Which of 9 films with (10-10) faces has an ionisation energy of 4.60 eV, to within 0.06 eV? To answer this, candidates are calculated one after another with WC in GPAW. All structures were first relaxed using PBE, and the present calculations were performed on these relaxed structures. Earlier calculations provide the band gap for every candidate, as given in the following table.

| candidate | crystal structure | film | band gap (eV) |
|---|---|---|---|
| Na3Sb(10-10) | P6_3/mmc | 4.6 Å | 0.403 |
| SiO2(10-10) | R32 | 9.3 Å | 4.361 |
| CdTe(10-10) | P3_221 | 13.3 Å | 1.014 |
| Al6As5P(10-10) | P31m | 12.0 Å | 1.564 |
| SiC(10-10) | wurtzite | 13.4 Å, H-capped | 2.510 |
| GaP(10-10) | wurtzite | 13.4 Å | 1.307 |
| CdSe(10-10) | wurtzite | 7.6 Å | 1.348 |
| ZnS(10-10) | wurtzite | 16.7 Å | 2.041 |
| ZnTe(10-10) | wurtzite | 11.3 Å | 1.559 |

Among films with (10-10) faces, a larger band gap has in earlier results mostly gone with a higher ionisation energy, and the selection is guided accordingly.

1. The search begins with GaP(10-10), which gives 5.26 eV.
2. The value is above the target. A smaller band gap is therefore sought, and CdTe(10-10) (1.014 eV) is calculated next, giving 4.62 eV.

This crystal therefore meets the target of 4.60 eV, and the search concludes after two runs.